To find where the mean nearest-neighbour distance of Al2O3 (C2/m) equals 1.793 Å within 0.001 Å, we vary the pressure and calculate each setting with PBEsol in GPAW. We compute this quantity only at 0, 2.5, 5, 7.5 and 10 GPa.

The search begins at 5 GPa, which yields 1.787 Å. So far the value is too low. The known trend that pressure usually brings the atoms closer together points toward 0 GPa, and the run there produces 1.799 Å.

The straight line through the two most recent points crosses the target at roughly 2.5 GPa. Running at 2.5 GPa, as close as the settings allow, gives 1.793 Å. The result meets the tolerance, and no further runs are needed.